This section finds the thickness of a film with (11-20) faces that gives ZnCdSeS (R3m) an electron affinity of 3.955 eV, within 0.020 eV. All runs used r2SCAN as implemented in VASP 6.6.1. Only 4, 6, 8 and 10 Å are available as settings for the runs.

At 10 Å, the result is 4.007 eV. Since the first run used an extreme setting and came out too high, the search could only continue in one direction. 8 Å was next and gave 3.954 eV. The result is close enough to 3.955 eV, so no further runs were needed.